Looking through crystals that contain scandium for the required formation energy

The question is which of 15 crystals that contain scandium has a formation energy of −1.8055 eV/atom, within 0.1000 eV/atom. I answer it by calculating the candidates one after another with vdW-DF-cx in SIESTA.

I start from earlier calculations, which give the volume per atom for every candidate:

```
candidate   structure  volume per atom (Å³)
ScGe2SbTe5       P3m1                  29.3
Sc2AlSb3        P-6m2                  25.1
La2ScNb          Pmm2                  25.9
ScVI6           P-31m                  35.6
Sc2H3Br3          R32                  16.0
La2ScAlO6         R-3                  12.0
Sc3GaN4         P-6m2                  12.8
Sc2AlInN4      P4/mmm                  11.2
Sc2GaInS6          R3                  20.7
LuScO3         I4/mcm                  13.1
ScInN2           R-3m                  12.1
Sc2AlAs3        P-6m2                  20.2
ScInN2            R3m                  15.1
LaSc2AlO6          R3                  11.5
Sc2Br3F3           R3                  22.1
```

I used a trend from earlier results for crystals that contain scandium. Those with a larger volume per atom mostly also have a higher formation energy. I started with Sc2H3Br3. Its formation energy comes out as −1.3499 eV/atom. Above target, so the next candidate is Sc3GaN4, with a smaller volume per atom of 12.8 Å³. It gives −1.7893 eV/atom. This crystal meets the target of −1.8055 eV/atom, and I stopped the search here.